Determination of the biaxial strain in the (10-10) plane at which ZnCd2Te2Se (P3m1) attains a specified in-plane stress

This record addresses the following question: at which biaxial strain in the (10-10) plane does the in-plane stress of ZnCd2Te2Se (P3m1) reach 0.710 GPa, within 0.100 GPa? The answer is determined by calculations with Stillinger-Weber in LAMMPS. Results exist for the settings -1.6, -0.8, +0.8 and +1.6 % only. Intermediate settings were not computed.

Starting at -0.8 %, the value obtained is -0.686 GPa. As more stretching needs more tensile stress, and the value obtained so far was too low, the search continued with +0.8 %. The result was 0.665 GPa. This value lies within the tolerance of the target, and the search stops after two runs.